This search covers 9 crystals of space group P-6m2. The goal is an effective electron mass of 0.385 mₑ within 0.020 mₑ, and candidates are calculated one after another using LDA in VASP. For each candidate we already have the band gap from previous calculations, as listed here:

| candidate | band gap (eV) |
|---|---|
| Sc2AlGaO6 | 3.325 |
| RbZnCO3F | 1.081 |
| NaZnCO3F | 2.090 |
| LaScO3 | 1.381 |
| AlGaIn2S6 | 0.382 |
| WMoS4 | 0.770 |
| CsBa2PI2 | 0.955 |
| Na3ICl2 | 2.275 |
| LuZn3As2P | 0.618 |

Earlier results for crystals of space group P-6m2 show that those with a larger band gap mostly have a larger effective electron mass. We use this to guide the choice of the next candidate. First up is AlGaIn2S6, with a calculated effective electron mass of 0.095 mₑ. Too low. We move to a crystal with a larger band gap, namely NaZnCO3F (2.090 eV), which gives 0.426 mₑ. Too high. We move to a crystal with a smaller band gap, namely RbZnCO3F (1.081 eV), which gives 0.376 mₑ. That meets the requirement, and this crystal is the one the search was after. The search took three runs.